Which of 16 crystals with the Heusler structure has an elastic constant C44 of 50 GPa, within 6 GPa? This is answered by calculating the elastic constant C44 of one candidate at a time, with MACE-MPA-0 in MACE 0.3.16. The table below lists the volume per atom of each candidate, taken from earlier calculations.

| candidate | volume per atom (Å³) |
|---|---|
| FeNi2Pt | 12.684 |
| AlCo2W | 12.527 |
| Lu2MgIn | 25.331 |
| LiRu2W | 13.793 |
| TiNbAl2 | 16.941 |
| MnInCu2 | 15.145 |
| Mg2AuAs | 19.012 |
| LiCrRu2 | 12.302 |
| Ni2AgGe | 13.365 |
| LiMg2Hg | 19.446 |
| TiNbMo2 | 16.559 |
| FeNi2Rh | 12.417 |
| VAlFe2 | 11.732 |
| Co2NiGe | 11.303 |
| LiNi2Sn | 13.464 |
| TaAlRu2 | 14.762 |

Among crystals with the Heusler structure, earlier results suggest that the elastic constant C44 mostly falls as the volume per atom rises. The search uses this to choose the next candidate.

First, LiCrRu2 is calculated. Its elastic constant C44 is 73 GPa. That is above the target. The next candidate therefore has a larger volume per atom: TaAlRu2, at 14.762 Å³, which gives 148 GPa. Contrary to the rule of thumb, TaAlRu2 moved the result away from the target. The volume per atom alone does not decide the outcome, and the search goes on. To bring the result down, the search picks a crystal with a larger volume per atom: Lu2MgIn (25.331 Å³). It gives 47 GPa. This crystal meets the target of 50 GPa, which ends the search.